Task: among 13 crystals that contain boron, find one with a density of 4.233 g/cm³ (tolerance 0.200 g/cm³). Method: PBEsol, in the unnamed code, one candidate per run. Known in advance, the mean atomic mass of every candidate:

<table>
<tr><th>candidate</th><th>structure</th><th>mean atomic mass (u)</th></tr>
<tr><td>TiV3Mn4B4</td><td>Amm2</td><td>38.64</td></tr>
<tr><td>GaIn2B5N8</td><td>Pm</td><td>29.09</td></tr>
<tr><td>AlNiBN</td><td>P4/nmm</td><td>27.62</td></tr>
<tr><td>B2AsP</td><td>Cm</td><td>31.88</td></tr>
<tr><td>Co5B2</td><td>C2/c</td><td>45.18</td></tr>
<tr><td>InBP2</td><td>R-3m</td><td>46.89</td></tr>
<tr><td>V4In2BO</td><td>P-3m1</td><td>57.53</td></tr>
<tr><td>Ta5B6</td><td>Cmmm</td><td>88.15</td></tr>
<tr><td>Al4GaB7N12</td><td>P3m1</td><td>17.56</td></tr>
<tr><td>LaVBN</td><td>P4/nmm</td><td>53.67</td></tr>
<tr><td>ScBP2</td><td>P-3m1</td><td>29.43</td></tr>
<tr><td>YB2C2</td><td>P4/mbm</td><td>26.91</td></tr>
<tr><td>Al2GaBSb2As2</td><td>Cm</td><td>65.98</td></tr>
</table>

Earlier results for crystals that contain boron show that those with a higher mean atomic mass mostly have a higher density. This guides the choice among the candidates.

First, ScBP2. Result: 3.323 g/cm³. Too low, so a crystal with a higher mean atomic mass is next: TiV3Mn4B4, with mean atomic mass 38.64 u. It gives 6.734 g/cm³. The last two results, joined by a straight line, place the target near a mean atomic mass of 31.89 u. B2AsP, with 31.88 u, comes nearest and gives 4.234 g/cm³. The target is 4.233 g/cm³, and this crystal meets it. Total: three runs.